We look for a crystal among 16 crystals that contain tantalum whose mean nearest-neighbour distance is 1.95 Å, to within 0.03 Å. Each candidate is calculated in turn with PBEsol, using GPAW. Known values of the mean atomic mass for the candidates are collected in this table.

| candidate | structure | mean atomic mass (u) |
|---|---|---|
| TiTa2AlC2 | P6_3/mmc | 76.80 |
| Ta4N5 | I4/m | 88.20 |
| TaVSi2 | Pmmm | 72.02 |
| ZrTa7C8 | P2/m | 90.87 |
| TaW2 | I4/mmm | 182.88 |
| TaIn2Ni | I4/mmm | 117.32 |
| TaVS5 | Pm | 56.03 |
| TaFe2 | cubic Laves | 97.55 |
| TaMoSi2Ge2 | Cm | 79.72 |
| TaNbMo2 | Imm2 | 116.44 |
| ScTaO4 | P2/c | 48.32 |
| HfTaN2 | P6_3/mmc | 96.86 |
| Ta6Si2Ge | P-62m | 134.94 |
| TiTa | P3m1 | 114.41 |
| Ti2Ta2Si3Ge | Pmmm | 76.81 |
| Ta3NbC4 | Pm-3m | 85.47 |

In earlier results for crystals that contain tantalum, crystals with a higher mean atomic mass were mostly found to have a larger mean nearest-neighbour distance. This is taken into account when selecting the next candidate.

The search begins with TaNbMo2. Its calculated mean nearest-neighbour distance is 2.73 Å.

That is above the target, so we choose ScTaO4, whose mean atomic mass of 48.32 u is lower. It gives 1.96 Å.

Since this is within the tolerance of the target, no further crystals need to be examined.